The aim is to find the strain along [0001] under uniaxial stress that gives SrMg2As2 (P-3m1) a minimum direct gap of 2.272 eV, to within 0.020 eV. Runs with G0W0@PBEsol in VASP 6.6.1 settle the question. Each crystal structure had first been relaxed with PBEsol, and these calculations build on that. Runs are available only at the following settings: 0, +1.5, +3 and +4.5 %.

Starting at +1.5 %, the calculation gives 2.325 eV.

Since the result lies above the target and one run says nothing about the trend, a second run is made at 0 %. It yields 2.353 eV.

The last two runs, joined by a straight line, give an estimate of about +4.3 %. The next run therefore goes to +4.5 %, the nearest available setting, giving 2.070 eV.

Since the target falls between the values at +1.5 % and +4.5 %, +3 % is tried next. The result is 2.206 eV.

The search ends without a match. Settings +1.5 % and +3 % are neighbours, and the target of 2.272 eV falls between their results, yet both miss the tolerance. The nearer one is +1.5 %, which gives 2.325 eV. Drawing a straight line between the two results puts 2.272 eV at roughly +2.2 %.